### Thickness of a film with (010) faces needed for a chosen surface energy in WMo (Cmmm)

Which thickness of a film with (010) faces brings the surface energy of WMo (Cmmm) to 3.018 J/m² within 0.004 J/m²? Runs with PBE in GPAW answer this. Calculations exist for 6.7, 9, 11.2 and 13.5 Å and for no other settings.

Starting at 6.7 Å yields 3.101 J/m². The first run used an end setting and gave a value that was too high. Only settings on one side remain. The next is 9 Å, which gives 3.042 J/m². The change was in the right direction but too small. A run further on, at 11.2 Å, gives 3.033 J/m². The value moved toward the target but stopped short. At 13.5 Å, further on, it is 3.016 J/m². The value is close enough. The search ends after four runs.

The table below lists all runs in the order they were made.

```
thickness (Å)  surface energy (J/m²)
6.7                            3.101
9                              3.042
11.2                           3.033
13.5                           3.016
```